This brief searches 11 films that contain germanium for a work function of 4.86 eV within 0.03 eV. Candidates are calculated one by one with LDA in GPAW.

For each candidate, the mean nearest-neighbour distance from earlier calculations is as follows.

```
candidate,crystal structure,film,mean nearest-neighbour distance (Å)
Si4GeC(010),Imm2,3.6 Å,2.19
BeGeAs2(11-20),R3m,5.7 Å,2.25
HfTiGe2(010),Amm2,5.6 Å,2.64
Si2Ge5C(11-20),P3m1,5.6 Å,2.21
CoNiSiGe(110),P4mm,6.6 Å,2.30
LuAuGe(11-20),P6_3mc,8.7 Å,2.64
ScRuGe(10-10),P-62m,11.9 Å,2.54
Co2SiGe(001),P2_1,13.4 Å,2.27
Si2GeC(11-20),P3m1,5.1 Å,2.04
RuGe(001),P2_13,9.6 Å,2.43
Ag3Ge(11-20),P-6m2,5.7 Å,2.69
```

In films that contain germanium, as earlier results show, a smaller work function mostly accompanies a larger mean nearest-neighbour distance. The search uses this as a guide. The search starts with CoNiSiGe(110), which gives 4.96 eV. As the value is above the target, ScRuGe(10-10) is chosen next for its larger mean nearest-neighbour distance of 2.54 Å. It yields 4.16 eV. Too low, so the search moves to a smaller mean nearest-neighbour distance and takes RuGe(001), with 2.43 Å. The result is 4.87 eV. The result is close enough to the target, and the search among crystals stops here.